**Finding the biaxial strain in the (0001) plane at which Si7Ge (R3m) reaches a target strain normal to the plane**

To answer at which biaxial strain in the (0001) plane the strain normal to the plane of Si7Ge (R3m) reaches 0.8 % within 0.1 %, runs with Tersoff in LAMMPS are carried out. Within this work, runs are possible at -1.6, -0.8, +0.8 and +1.6 % and at no other settings.

The first run, at -0.8 %, gives 0.4 %. It is known that a crystal that is stretched in a plane usually gets thinner across it. With the present value too low, the next run therefore uses -1.6 %, which yields 0.9 %. The tolerance is satisfied at this point, which concludes the search.